### Young's modulus across crystals that contain mercury: finding a match to the target

The question is which of 12 crystals that contain mercury has a Young's modulus of 53.69 GPa, within 1.00 GPa. The Young's modulus is calculated for one candidate at a time with Stillinger-Weber in LAMMPS.

Earlier calculations already give the mean nearest-neighbour distance for every candidate, as listed here:

| candidate | structure | mean nearest-neighbour distance (Å) |
|---|---|---|
| Cd2Hg2SeS3 | P3m1 | 2.5405 |
| Cd3HgSeS3 | Pm | 2.5365 |
| Cd3HgTe3S | Pm | 2.6697 |
| Cd2Hg2Se3S | Pm | 2.5828 |
| Zn3CdHg2Te3Se3 | P31m | 2.5934 |
| ZnHg2TeS2 | Imm2 | 2.4739 |
| Zn3HgTe4 | P-43m | 2.6655 |
| ZnCdHgSe3 | C222_1 | 2.5478 |
| Cd5Hg2Te6Se | Imm2 | 2.7481 |
| Cd2Hg5Se7 | R3m | 2.6276 |
| ZnHg2Te3 | P3m1 | 2.7125 |
| Hg6Te3SeS2 | Cm | 2.6216 |

Among crystals that contain mercury, earlier results indicate that a larger mean nearest-neighbour distance usually goes with a lower Young's modulus. That trend is used to guide the search.

Starting with Cd3HgSeS3, the calculation gives 86.37 GPa.

The result is too high, so a crystal whose mean nearest-neighbour distance is larger comes next. That is ZnHg2Te3 (2.7125 Å), which gives 43.37 GPa.

A straight line through the last two results puts the target at a mean nearest-neighbour distance of about 2.6703 Å. Of the remaining candidates, Cd3HgTe3S comes closest at 2.6697 Å, and it gives 54.22 GPa.

This crystal fits the requirement, so no further candidates need to be checked.